### Dependence of the density of AlCo (CsCl type) on the share of Co replaced by Rh

To find the share of Co replaced by Rh for which the density of AlCo (CsCl type) is 7.61 g/cm³ (within 0.10 g/cm³), I ran a series of PBE calculations in VASP. Only 0, 33.3, 66.7 and 100 % can be used as settings.

A first run at 33.3 % results in 6.79 g/cm³. The value is too low. Since one run alone does not indicate the direction, I tried 66.7 % next and obtained 7.39 g/cm³. The change was in the right direction but too small. Going further, to 100 %, gives 7.98 g/cm³. Since the target of 7.61 g/cm³ lies between the results of the adjacent settings 66.7 % and 100 %, and neither is within the tolerance, the search stops here without a match. I take 66.7 % as the closest setting (7.39 g/cm³). A linear estimate puts the target at about 79 %.